### Pressure needed for the target maximum zone-centre phonon frequency without LO shift of ZnCu2PbSe4 (I-4)

Using PET-OMat-S in UPET, we search for the pressure at which the maximum zone-centre phonon frequency without LO shift of ZnCu2PbSe4 (I-4) equals 239.77 cm⁻¹ within 2.00 cm⁻¹. Only the settings 0, 2, 4 and 6 GPa are available for runs.

The first run, at 0 GPa, gives 194.50 cm⁻¹. Since the first run, at an extreme setting, came out too low, settings on only one side are left. Next: 4 GPa, giving 226.15 cm⁻¹.

By a straight line through the last two points, the target lies near 5.7 GPa. At 6 GPa, the closest available, the result is 238.94 cm⁻¹. That lies within tolerance of the target of 239.77 cm⁻¹. The search ends after three runs.